Calculations with r2SCAN+rVV10 in the unnamed code search 11 crystals with the zinc-blende structure for a band gap of 4.36 eV, within 0.20 eV, one candidate at a time.

We already know the mean atomic mass of every candidate and list it below.

```json
[
  {"candidate": "LiH", "mean atomic mass (u)": 3.97},
  {"candidate": "BaTe", "mean atomic mass (u)": 132.47},
  {"candidate": "KI", "mean atomic mass (u)": 83.00},
  {"candidate": "PbTe", "mean atomic mass (u)": 167.40},
  {"candidate": "RbBr", "mean atomic mass (u)": 82.69},
  {"candidate": "ZnSe", "mean atomic mass (u)": 72.18},
  {"candidate": "ZnTe", "mean atomic mass (u)": 96.49},
  {"candidate": "MgS", "mean atomic mass (u)": 28.18},
  {"candidate": "ZnS", "mean atomic mass (u)": 48.72},
  {"candidate": "NaH", "mean atomic mass (u)": 12.00},
  {"candidate": "InAs", "mean atomic mass (u)": 94.87}
]
```

Among crystals with the zinc-blende structure, a higher mean atomic mass mostly goes with a smaller band gap, as earlier results show. The search uses this to pick candidates.

The first candidate is BaTe, and its band gap is 2.84 eV. The value lies below the target, and KI, with a lower mean atomic mass of 83.00 u, comes next. The calculation yields 4.37 eV. With this result, the search has found the crystal it looks for.